Finding a chosen estimated Vickers hardness among crystals of space group Cm that contain nitrogen

Here we look for a crystal among 8 crystals of space group Cm that contain nitrogen with an estimated Vickers hardness of 5.3 GPa, within 0.4 GPa, calculating the estimated Vickers hardness with SevenNet-0 in SevenNet candidate by candidate.

The table below lists the bulk modulus of each candidate, taken from earlier calculations.

| candidate | bulk modulus (GPa) |
|---|---|
| AlGa2In3N6 | 150 |
| Al3Ga2P4N | 89 |
| Al4In4P7N | 71 |
| AlGa9In2N12 | 171 |
| AlGaInN3 | 165 |
| Al3Ga4InN8 | 181 |
| Al3GaIn2P3N3 | 82 |
| Al2Ga9InN12 | 176 |

For crystals of space group Cm that contain nitrogen, earlier results point to a simple pattern: the bulk modulus and the estimated Vickers hardness tend to rise together. A higher bulk modulus mostly means a higher estimated Vickers hardness, and the choice follows from that.

The search starts with Al3Ga4InN8, which gives 13.5 GPa. Since the result is above the target, a crystal with a lower bulk modulus comes next. Al3Ga2P4N, at 89 GPa, gives 5.3 GPa. This crystal is within the tolerance, and the search is complete.